This search covers 11 crystals of space group P-62m. The goal is an elastic constant C11 of 194.7 GPa, within 10.0 GPa. Candidates are calculated one at a time with SevenNet-l3i5 in SevenNet 0.13.0. We start from known values. The table shows the mean nearest-neighbour distance of each candidate, taken from earlier calculations.

| candidate | mean nearest-neighbour distance (Å) |
|---|---|
| ZrZnP | 2.61 |
| GaHg2 | 3.02 |
| Ti2Ta4C3N3 | 2.23 |
| ZrHfFe2Si2 | 2.50 |
| Ta3Co3SiGe2 | 2.46 |
| Zr3Al3PdIr2 | 2.70 |
| Sc6GaTe2 | 2.91 |
| Zr3Cu3AuPb2 | 2.67 |
| Ta5VN6 | 2.05 |
| La3TiO6 | 2.13 |
| PdIrGe | 2.53 |

Among crystals of space group P-62m, a larger mean nearest-neighbour distance mostly goes with a lower elastic constant C11. This is known from earlier results. It guides the choice of candidates.

1. The first candidate is GaHg2. Its elastic constant C11 comes out as 28.6 GPa.
2. The last result is too low. We therefore try Zr3Cu3AuPb2, whose mean nearest-neighbour distance of 2.67 Å is smaller. This gives 114.7 GPa.
3. A straight line through the last two results puts the target at a mean nearest-neighbour distance of about 2.34 Å. Of the remaining candidates, Ti2Ta4C3N3 comes nearest, with 2.23 Å. It gives 472.0 GPa.
4. The last result is too high. We therefore try ZrZnP, whose mean nearest-neighbour distance of 2.61 Å is larger. This gives 158.9 GPa.
5. The last two results give a linear estimate. The target should lie at a mean nearest-neighbour distance of about 2.57 Å. Among those left, PdIrGe is closest at 2.53 Å. It yields 233.7 GPa.

The search ends here without a match. Based on the results so far and the rule that guided the search, the wanted crystal should have a mean nearest-neighbour distance between 2.53 Å and 2.61 Å. None of the untried candidates has a mean nearest-neighbour distance in that range. The closest result was that of ZrZnP, with 158.9 GPa. The search took five runs in total.